# Memo: strain along [010] under uniaxial stress needed to reach a target volume per atom for Zn8SeS7 (Pm)

The task is to locate the strain along [010] under uniaxial stress at which Zn8SeS7 (Pm) reaches a volume per atom of 19.860 Å³, with a tolerance of 0.020 Å³. Calculations were done with PET-MAD-S 1.6+D3(BJ) in UPET 0.3.1. Runs are available only at -1.5, 0, +1.5 and +3 %.

First, at +1.5 %: 19.794 Å³. The value so far is too low. Since stretching a crystal usually gives it more volume, the next run moves to +3 %, which gives 19.906 Å³. Since the results for +1.5 % and +3 % enclose the target of 19.860 Å³ and both lie outside the tolerance, no available setting works. Of the two, +3 % is closer, giving 19.906 Å³. A straight line between them meets the target near +2.4 %.